In this example, the question is at which share of Te replaced by S the mean nearest-neighbour distance of ZnTe (zinc blende) reaches 2.467 Å, within 0.020 Å. To answer it, we run calculations with PBE in SIESTA. For this question, the allowed settings are 0, 25, 50, 75 and 100 %. A run at any other setting is not possible.

As a first run, we take 0 %. This gives 2.670 Å. Because we started at an extreme setting and the result was too high, there is only one direction left to go. Next comes 50 %, which gives 2.460 Å.

Here the result matches the target of 2.467 Å within the tolerance, and the search ends. For a finer answer, interpolation between the runs puts exactly 2.467 Å at roughly 48.3 %.